**Reaching a target entropy at 298 K for TiPtGe (half-Heusler) by adjusting the pressure**

Here is our question. At which pressure does the entropy at 298 K of TiPtGe (half-Heusler) reach 29.2 J/(K·mol of atoms), within 0.2 J/(K·mol of atoms)? We answer it with PET-OMAD-S calculations in UPET. Only the following settings can be chosen for a run: 0, 3, 6 and 12 GPa.

First we try 6 GPa. We obtain 29.8 J/(K·mol of atoms). This value is too high. One run does not tell us which way to go. So we make a second run at 0 GPa, which gives 31.0 J/(K·mol of atoms). That step took us away from the target. We turn around and try 12 GPa. We get 28.7 J/(K·mol of atoms). The settings 6 GPa and 12 GPa are neighbours. The target of 29.2 J/(K·mol of atoms) lies between their results. Neither result is within the tolerance, though. The closer one is 12 GPa, with 28.7 J/(K·mol of atoms). A straight line between the two results reaches the target at about 9.3 GPa.